# Tuning the volume per atom of In4BiSb3 (I4mm) by pressure

The volume per atom of In4BiSb3 (I4mm) should come to 29.2 Å³, within 0.1 Å³. I search over the pressure, with r2SCAN in the unnamed code. My choice is limited to 0, 0.5, 1, 1.5 and 2 GPa.

The first run, at 0 GPa, gives 30.5 Å³. The value so far is too high. Since pressure lowers the volume per atom, I moved to 0.5 GPa, which gave 29.9 Å³. From a straight line through the last two runs: about 1.08 GPa. Next run at 1 GPa, the closest I can use. Result: 29.4 Å³. Right way, too small a step. I try 1.5 GPa, which gives 28.9 Å³. No setting meets the tolerance. The target lies between the results of 1 GPa and 1.5 GPa, but neither is close enough. The closer one is 1 GPa, with 29.4 Å³. A straight line between the two results reaches 29.2 Å³ at about 1.20 GPa.

The table lists every run so far, in the order of execution.

```
pressure (GPa),volume per atom (Å³)
0,30.5
0.5,29.9
1,29.4
1.5,28.9
```